The question for HfTiCN (P4/mmm) is at which biaxial strain in the (001) plane its Fermi velocity reaches 6.731 ×10⁵ m/s, within 0.010 ×10⁵ m/s. We answer it with PBEsol calculations in FLEUR. The crystal structures were relaxed beforehand with PBE, a different method from the one used for these values. The setup allows runs at 0, +0.75, +1.5 and +2.25 % only, and nothing in between.

A first run at +2.25 % yields 6.535 ×10⁵ m/s. The first run already used the setting at the end of the range, and its value came out too low. Only settings on one side remain, so the next run used +1.5 %, which gave 6.590 ×10⁵ m/s. A straight line through the last two runs reaches the target at about −0.42 %. The nearest setting available is 0 %, and it gives 6.734 ×10⁵ m/s. The value is within the tolerance, and we stopped the search at this point, after three runs in total.